Adjusting share of Nb replaced by V to reach a given lattice parameter a in NbFeSb (half-Heusler)

Goal: a lattice parameter a of 5.81 Å for NbFeSb (half-Heusler), within 0.01 Å, set by share of Nb replaced by V. All runs are PBEsol calculations in VASP. Calculations can be set up at 0, 25, 50, 75 and 100 % and at no other settings.

The first run, at 25 %, gives 5.85 Å. This is too high, and one run does not show which direction lowers it. A second run at 50 % gives 5.81 Å. This is close enough to 5.81 Å. The search is complete.